An elastic constant C11 of 147.8 GPa is wanted, within 5.0 GPa. The candidates are 9 crystals of space group P-4m2. Each is calculated in turn, with r2SCAN in GPAW. Earlier calculations give the following values of formation energy for the candidates.

| candidate | formation energy (eV/atom) |
|---|---|
| CsKMgS2 | -1.03 |
| CsKMgSe2 | -1.03 |
| Zn3HgSe4 | -0.70 |
| GaInP2 | -0.42 |
| SiGe3 | 0.01 |
| CdZnS2 | -0.90 |
| Al4As3P | -0.66 |
| SiPb3 | 0.31 |
| CsKMgTe2 | -0.90 |

Among crystals of space group P-4m2, a higher formation energy has mostly been found together with a higher elastic constant C11. The choice of candidates is guided by this.

The search begins with CsKMgTe2. It gives 29.6 GPa. This is too low. So a crystal with a higher formation energy is taken next: SiGe3, with 0.01 eV/atom. It gives 165.2 GPa. Too high a value is found. Next comes GaInP2, whose formation energy is lower, at -0.42 eV/atom. The result is 144.2 GPa. The target of 147.8 GPa is met by this crystal. The search stops here.